Strain along [11-20] under uniaxial stress as a control on the mean nearest-neighbour distance of BN (P-6m2)

We sought the strain along [11-20] under uniaxial stress at which the mean nearest-neighbour distance of BN (P-6m2) reached 1.4456 Å to within 0.0004 Å, using rev-vdW-DF2 calculations in VASP 6.6.1. Only the settings -1, -0.5, 0, +0.5 and +1 % were accessible to the calculations.

At 0 %, the first result was 1.4495 Å. So far the value had been too high. As stretching a crystal usually moves its atoms apart, the search continued at -0.5 %, where the result was 1.4454 Å.

This met the target of 1.4456 Å within the tolerance after two runs in total. Between the runs, interpolation gave about -0.476 % for exactly 1.4456 Å.